The volume per atom of GaIn3Sb3As (Pmm2) depends on the strain along [010] under uniaxial stress. Which strain along [010] under uniaxial stress gives 32.98 Å³, within 0.02 Å³? PET-OMat-S calculations in UPET 0.3.1 are used to find out. Runs are available only at -0.8, 0, +0.8 and +1.6 %.

First run: 0 %, giving 33.11 Å³.

Current value: too high. It is known that stretching a crystal usually gives it more volume. That points to -0.8 %, which gives 32.98 Å³.

This meets the target of 32.98 Å³. No further runs.